The task is to find the strain along [001] under uniaxial stress at which HfPtS4 (P2/m) has an effective hole mass of 0.53 mₑ, give or take 0.01 mₑ. We use PBE+D3(BJ) in VASP and try one setting after another. Only -1.6, -0.8, 0 and +1.6 % are available as settings for the runs, and any answer must be chosen from among them.

To get started, we calculate at +1.6 % and obtain 0.65 mₑ. Since the first run sat at the edge of the available settings and its value was too high, all remaining candidates lie on one side. Of these, −0.8 % comes next, and it gives 0.55 mₑ. Using a straight line through the last two points, we estimate that the target lies at about −1.28 %. The run at −1.6 %, the nearest available setting, yields 0.53 mₑ. That result is close enough to the target, 0.53 mₑ, and the search ends after three runs.